**The shear strain between [11-20] and [1-100] at which Mn2TeSe (R-3m) reaches a given minimum direct gap**

We look for the shear strain between [11-20] and [1-100] that brings the minimum direct gap of Mn2TeSe (R-3m) to 0.379 eV. A deviation of 0.007 eV is allowed. The method is PBE, in SIESTA. The crystal structures were relaxed beforehand with a different method, PBEsol. The available settings are 0, +1.2, +2.4 and +3.6 %, and no others.

First run: 0 %. Result: 0.518 eV. Run one used an end setting and came out too high. That leaves settings on one side only. Next is +2.4 %, which gives 0.428 eV. A linear estimate from the last two runs gives about +3.7 %. The closest setting we can use is +3.6 %. The result is 0.383 eV. The result is close enough to 0.379 eV. The search ends after three runs.